Finding the strain along [0001] under uniaxial stress at which Si3Ge (P3m1) reaches a set minimum direct gap

I want the strain along [0001] under uniaxial stress that brings the minimum direct gap of Si3Ge (P3m1) to 0.706 eV, within 0.010 eV, and I find it through PBE calculations in Elk. The workflow only runs at a fixed set of settings, so I can choose among -1.6, -0.8, 0, +0.8 and +1.6 % and no other values.

I start at 0 %, which gives 0.605 eV.
This is too low. To learn which way to move, I run a second point at +1.6 %, which gives 0.708 eV.
With that, the target is met and no further runs are needed.
By interpolation between runs, the setting for exactly 0.706 eV is about +1.569 %.